# Which pressure gives LiInPCl (R3m) the volume per atom we want

At what pressure does the volume per atom of LiInPCl (R3m) come to 19.3 Å³ (within 0.2 Å³)? To find out, we ran PBE+D3(BJ) calculations in VASP. The available settings are 0, 2, 4 and 8 GPa, and no others can be run.

At 0 GPa, the first calculation gives 22.2 Å³.
We know that pressure lowers the volume per atom. With the current value too high, that points toward 4 GPa, which comes out at 19.2 Å³.
This falls inside the tolerance, so the search is finished.
An interpolation between the runs puts exactly 19.3 Å³ at roughly 3.87 GPa.